Using PBE in VASP, I looked for the biaxial strain in the (10-10) plane that brings the mean nearest-neighbour distance of AlIn4P5 (R3m) to 2.514 Å, to within 0.002 Å. Keep in mind that we can run it at -2.4, -1.2, 0, +1.2 and +2.4 %, and at no other setting.

At +1.2 %, the first calculation gave 2.521 Å. Up to now the value is too high. It is known that stretching a crystal usually moves its atoms apart. Following that, the search moves on to -1.2 %, where the result is 2.499 Å. A straight line through the last two runs reaches the target at about +0.4 %. The nearest setting available is 0 %, which gave 2.514 Å. This result is close enough to 2.514 Å, so no further runs are needed. The search took three runs in total.

I have collected all of these runs in the table below, kept in the order in which they were made.

| strain (%) | mean nearest-neighbour distance (Å) |
|---|---|
| 1.2 | 2.521 |
| -1.2 | 2.499 |
| 0 | 2.514 |